**Search over biaxial strain in the (001) plane for a chosen band gap of GaAl3N4 (Pm)**

This entry records a search over biaxial strain in the (001) plane for GaAl3N4 (Pm). The target is a band gap of 4.83 eV, within 0.02 eV, and each run is an HSE06@PBE calculation in GPAW 26.7.0. The geometries come from an earlier relaxation with PBEsol. The available runs cover 0, +0.75, +1.5 and +2.25 % and nothing in between.

The run at 0 % comes out at 4.90 eV. My first run used a setting at one end of the available range, and the value came out too high. That left only the settings on one side. I ran +0.75 % next, and it gave 4.82 eV. This lies close enough to the target of 4.83 eV, and I stopped after two runs. An interpolation between the runs puts exactly 4.83 eV at about +0.656 %.